At which biaxial strain in the (010) plane does In7As2P3N2 (Cm) have a density of 5.643 g/cm³, within 0.005 g/cm³? This is determined with PBEsol calculations in VASP. Only the following settings are available for runs: -1.5, -1, -0.5 and 0 %.

At 0 %, the result is 5.609 g/cm³.

The value is too low. Since stretching a crystal usually lowers its density, the next run uses -0.5 %, which gives 5.643 g/cm³.

The result lies within the tolerance, and no further runs are needed.